Using rev-vdW-DF2 in Quantum ESPRESSO, we calculate the change in volume per atom of 13 chlorine-doped crystals one by one until one reaches -0.43 % within 0.07 %. The distance to the site's neighbours of each candidate is known from earlier calculations:

| candidate | crystal structure | defect | mean distance to neighbours (Å) |
|---|---|---|---|
| TiTe2 | CdI2 type | Cl-doped, cell of 27 atoms | 2.557 |
| TaMo3S8 | P-6m2 | Cl-doped, cell of 36 atoms | 2.506 |
| Mo4Se7S | Pm | Cl-doped, cell of 24 atoms | 2.527 |
| SnBiSbSe4 | R3m | Cl-doped, cell of 28 atoms | 3.113 |
| WMoTe3Se | P-3m1 | Cl-doped, cell of 36 atoms | 2.489 |
| GeSb2Te2Se2 | R3m | Cl-doped, cell of 28 atoms | 3.090 |
| Nb2CS2 | R-3m | Cl-doped, cell of 35 atoms | 2.606 |
| MoTe2 | P6_3/mmc | Cl-doped, cell of 24 atoms | 2.482 |
| WMoTe2SeS | P3m1 | Cl-doped, cell of 24 atoms | 2.505 |
| PbS | P6_3mc | Cl-doped, cell of 36 atoms | 3.142 |
| Mo2SeS3 | P3m1 | Cl-doped, cell of 24 atoms | 2.500 |
| Ge2Sb2Te5 | P-3m1 | Cl-doped, cell of 36 atoms | 3.035 |
| WMoTeS3 | P3m1 | Cl-doped, cell of 24 atoms | 2.538 |

The choice is guided by earlier results for chlorine-doped crystals: there, a larger distance to the site's neighbours mostly means a larger change in volume per atom.

1. We start with Cl-doped WMoTeS3. Its change in volume per atom comes out as 0.67 %.
2. This is too high, so next is a crystal with a smaller distance to the site's neighbours: Cl-doped MoTe2, with 2.482 Å. It gives -1.41 %.
3. A linear estimate from the last two results places the target near a distance to the site's neighbours of 2.508 Å. The closest remaining candidate is Cl-doped TaMo3S8, at 2.506 Å, which gives -0.40 %.

With the target, -0.43 %, met, this is the crystal sought. The search ends after three runs.